Using PBEsol in VASP 6.6.1, candidates from 9 crystals of space group R-3 are calculated in turn to find a density of 6.6 g/cm³, within 0.2 g/cm³. Candidates with their known mean atomic mass:

\begin{tabular}{lr}
\hline
candidate & mean atomic mass (u) \\
\hline
La2HfPbO6 & 75.95 \\
La2ZnSnO6 & 55.79 \\
Zr3Hf3AlGe & 113.59 \\
LuInO3 & 67.56 \\
Zr3Hf3AlPb & 130.42 \\
Na2MoSnO6 & 35.66 \\
AlCoO3 & 26.78 \\
CoSnO3 & 45.13 \\
Zr3Hf3AlSn & 119.35 \\
\hline
\end{tabular}

For crystals of space group R-3, earlier calculations found a higher density mostly where the mean atomic mass is higher. The next candidate is picked on that basis.

First candidate: AlCoO3, with a density of 5.2 g/cm³. That is below the target, so the next candidate should have a higher mean atomic mass: La2ZnSnO6, whose mean atomic mass is 55.79 u. It gives 7.2 g/cm³. The last two results give a linear estimate of about 47.09 u for the mean atomic mass. Among the remaining crystals CoSnO3 is closest, at 45.13 u. It gives 6.7 g/cm³. The search ends here, with this crystal as the answer.